# Share of P replaced by N and the Debye temperature of InP (zinc blende)

Task: find the share of P replaced by N at which InP (zinc blende) has a Debye temperature of 364.85 K (tolerance 7.00 K). Method: r2SCAN, in the unnamed code. Restriction: the setting is limited to 0, 25, 50, 75 and 100 %.

Run 1 (25 %): 309.28 K. Since the value is too low and one run cannot show the direction, the next run is at 0 %. It gives 303.61 K. Going the other way, to 75 %: 343.26 K. Continuing in the same direction, to 100 %: 376.74 K. Between 75 % and 100 % there is no further setting, and the target of 364.85 K lies between their results. Neither result is within the tolerance. The best available is 100 %, which gives 376.74 K. Interpolating linearly gives an estimate of about 91 % for the target.

Table of runs, in the order performed:

```json
[
  {"share replaced (%)": 25, "elastic Debye temperature (K)": 309.28},
  {"share replaced (%)": 0, "elastic Debye temperature (K)": 303.61},
  {"share replaced (%)": 75, "elastic Debye temperature (K)": 343.26},
  {"share replaced (%)": 100, "elastic Debye temperature (K)": 376.74}
]
```